# Adjustment of biaxial strain in the (001) plane to set the in-plane stress of Si7Sn (P-43m)

Sought: the biaxial strain in the (001) plane that gives Si7Sn (P-43m) an in-plane stress of 0.54 GPa ± 0.10 GPa. Method: MACE-MPA-0. Program: MACE 0.3.16. Calculations are available only at -1, -0.5, +0.5 and +1 %.

The first run, at −1 %, gives −1.21 GPa.

It is known that more stretching needs more tensile stress. As the value so far is too low, the search continued with −0.5 %. The result was −0.61 GPa.

By a linear estimate from the two latest runs, the target lies at about +0.46 %. The run is made at +0.5 %, the nearest possible setting, and gives 0.61 GPa.

The deviation from the target 0.54 GPa is within the tolerance, so the search stops here.